**Solving for strain along [001] under uniaxial stress: the uniaxial stress of BaSrHfTiO6 (Cm)**

The task: find the strain along [001] under uniaxial stress at which BaSrHfTiO6 (Cm) has a uniaxial stress of -5.245 GPa, to within 0.500 GPa. We compute with PET-MAD-S 1.6 in UPET. Only -2, -1, +1 and +2 % are available as settings for the runs.

We start at -1 % and obtain -2.599 GPa. The current result is too high. We use the fact that more stretching needs more tensile stress and choose -2 % as the next setting. This run gives -5.286 GPa. With this run the target -5.245 GPa is met within the tolerance. The search is complete after two runs.